The question: at which biaxial strain in the (001) plane does the volume per atom of YSc2N3 (I4/mmm) reach 13.362 Å³, within 0.020 Å³? Calculations with BLYP in Quantum ESPRESSO answer it. Only the settings 0, +0.8, +1.6 and +2.4 % are open to us.

The first run, at 0 %, gives 13.064 Å³. So far the value is too low. We know that stretching a crystal usually gives it more volume. The search therefore moves to +0.8 %. The result is 13.212 Å³. A linear estimate from the last two runs points to about +1.61 %. The closest setting we can use is +1.6 %. The result there is 13.363 Å³. This falls within the tolerance. No further runs are needed.